We look for the biaxial strain in the (001) plane that brings the density of Al3GaB2As6 (Cm) to 4.31 g/cm³ (tolerance 0.01 g/cm³), calculating with PET-OMat-S in UPET 0.3.1. The choice is limited to -1.5, -1, -0.5 and 0 %. Settings in between can't be run.

Run one is at 0 % and yields 4.28 g/cm³. The value so far is too low. Since stretching a crystal usually lowers its density, the next setting to try is −1 %. It gives 4.34 g/cm³.

The linear estimate from the last two runs is about −0.50 %. The closest available setting is −0.5 %, and it gives 4.31 g/cm³. That is within the tolerance, so the search stops here.

All runs described above, in the order they were made:

| strain (%) | density (g/cm³) |
|---|---|
| 0 | 4.28 |
| −1 | 4.34 |
| −0.5 | 4.31 |